# Status of the search among crystals of space group P4_32_12 for a wanted maximum atomic spin moment

Among 8 crystals of space group P4_32_12, I am looking for one with a maximum atomic spin moment of 4.59 μB, within 0.08 μB. I calculate the maximum atomic spin moment one candidate at a time with PBE+U in VASP. For each candidate, the volume per atom from earlier calculations is listed below.

| candidate | volume per atom (Å³) |
|---|---|
| Ba2EuGe2 | 33.2 |
| Mn2Ag2O3 | 16.0 |
| Mn2Tl2O3 | 17.5 |
| K2Ni2O3 | 15.2 |
| Tl2Co2O3 | 16.0 |
| Li2Co2O3 | 10.6 |
| Li2Fe2O3 | 11.1 |
| Na2Mn2O3 | 14.2 |

I used a trend from earlier results for crystals of space group P4_32_12. Those with a larger volume per atom mostly also have a larger maximum atomic spin moment.

The first candidate is Na2Mn2O3, with a maximum atomic spin moment of 4.50 μB. The value is too low. So the next pick is K2Ni2O3, whose volume per atom is larger, at 15.2 Å³. It gives 1.73 μB. For K2Ni2O3 the value moved the wrong way, contrary to what the rule of thumb suggests. So the volume per atom does not decide everything, and I carry on. Since the result is too low, I moved to Ba2EuGe2, whose volume per atom is larger at 33.2 Å³. The result is 6.77 μB. Since the result is too high, I moved to Mn2Tl2O3, whose volume per atom is smaller at 17.5 Å³. The result is 4.51 μB. With this result, I have found the crystal I was looking for, after four runs.